Question: at which pressure does the volume per atom of MnNi (CsCl type) reach 11.58 Å³, within 0.04 Å³? Calculations with PBEsol in VASP answer it. Calculations can be done at 0, 4, 8 and 16 GPa and at no other settings.

The first run, at 0 GPa, gives 11.81 Å³. Pressure lowers the volume per atom. With the current value too high, the next setting is 4 GPa, which yields 11.56 Å³. With this result inside the tolerance, the search is complete.